The biaxial strain in the (111) plane at which TiCoSb (half-Heusler) has a density of 7.23 g/cm³ (tolerance 0.02 g/cm³) is determined from a series of PET-OMat-S calculations with UPET 0.3.1. Calculations are available only at -2.4, -1.2, 0, +1.2 and +2.4 %.

Starting at 0 %, the value obtained is 7.42 g/cm³. It is known that stretching a crystal usually lowers its density. As the value so far is too high, the search continued with +2.4 %. The result was 7.22 g/cm³. This is within the tolerance of the target, and the search ends.